Finding the pressure at which Mg2Zn3O5 (R3m) reaches a target lattice parameter a

At what pressure does Mg2Zn3O5 (R3m) reach a lattice parameter a of 3.29 Å, within 0.01 Å? Calculations with vdW-DF2 in SIESTA can answer that, as follows. Only the following settings can be run: 0, 2, 4, 6 and 8 GPa.

Starting at 6 GPa, the calculation gives 3.27 Å. So far the result is too low, and because pressure usually shortens the lattice parameters, the search moves to 4 GPa. That run gives 3.29 Å. That counts as a match for the target, and the search is finished after two runs.